# Determination of the share of Na replaced by Li at which Na4AgBr2Cl3 (Immm) attains a prescribed lattice parameter c

The aim is to find the share of Na replaced by Li that brings the lattice parameter c of Na4AgBr2Cl3 (Immm) to 20.1789 Å, within 0.0600 Å. This is done by a sequence of calculations with PET-MAD-S 1.6 in UPET 0.3.1. The settings open to calculation are restricted to 0, 25, 50, 75 and 100 %.

The search is begun at 25 %, where 19.9480 Å is obtained. Because the value is too low and the direction of the required change is not yet known, a second calculation is performed at 75 %. The result is 19.3104 Å. From a straight line through the two most recent results, the target is expected at about 7 %. At 0 %, the closest setting available, 20.2120 Å is obtained. The deviation from the target of 20.1789 Å is within the tolerance, so the search stops here, after three runs in all.